# AlBN2 (P3m1): finding the biaxial strain in the (0001) plane that gives the wanted band gap

The question here is which biaxial strain in the (0001) plane brings the band gap of AlBN2 (P3m1) to 3.89 eV, within 0.04 eV. I ran LDA in PySCF to find it. The crystal structures were relaxed beforehand with PBEsol, not with the method used here. The available runs cover -4.5, -3, -1.5 and 0 % and nothing in between.

Starting at 0 %, I obtain 4.14 eV.

My first run used a setting at one end of the available range, and the value came out too high. That left only the settings on one side. I ran -1.5 % next, and it gave 3.89 eV.

This result meets the target within the tolerance, and two runs were enough.